The question here is which of the 12 crystals that contain hafnium comes to a mean nearest-neighbour distance of 2.0770 Å, to within 0.0200 Å. Calculations are done one candidate at a time, with PBE in CP2K. The table below gives the known mean atomic mass for every candidate.

| candidate | mean atomic mass (u) |
|---|---|
| HfTeS (F-43m) | 113 |
| HfTiGe2 (Pmma) | 93 |
| Sr2HfTiO6 (Amm2) | 50 |
| HfNbV2N4 (P-6m2) | 54 |
| HfSiS (P4/nmm) | 80 |
| HfTi2GeO8 (P2) | 40 |
| HfC (P6_3mc) | 95 |
| Hf2CN (C2) | 96 |
| Zr2HfPb3O9 (Cmmm) | 75 |
| SrHfTiPbO6 (I-4) | 62 |
| Hf2TiNbSi4 (Pmmm) | 76 |
| HfHgO3 (R-3c) | 85 |

Earlier results for crystals that contain hafnium show that those with a higher mean atomic mass mostly have a larger mean nearest-neighbour distance, and this guided the choice of candidates. Starting with Hf2TiNbSi4, the calculated mean nearest-neighbour distance is 2.6349 Å. Too high. Moving to a lower mean atomic mass, the search takes HfTi2GeO8, at 40 u, which returns 1.9461 Å. Taking the last two results as points on a straight line places the target at a mean atomic mass near 47 u. With 50 u, Sr2HfTiO6 is the nearest remaining candidate. It gives 2.0901 Å. That matches 2.0770 Å closely enough, so the search stops after three runs.